Finding the biaxial strain in the (110) plane that gives RbZnF3 (cubic perovskite) a target band gap

At which biaxial strain in the (110) plane does the band gap of RbZnF3 (cubic perovskite) come to 7.510 eV, within 0.010 eV? We answer this with G0W0@LDA calculations in ABINIT 10.8.3. We take the crystal structures as relaxed with PBEsol and do not relax them again. Runs are available at -1, 0, +1 and +2 % and at no other setting.

At 0 %, the first calculation yields 7.588 eV. This is too high, and one run does not show which way to go, so we try +1 % next. It gives 7.506 eV. This falls inside the tolerance, and no further run is needed.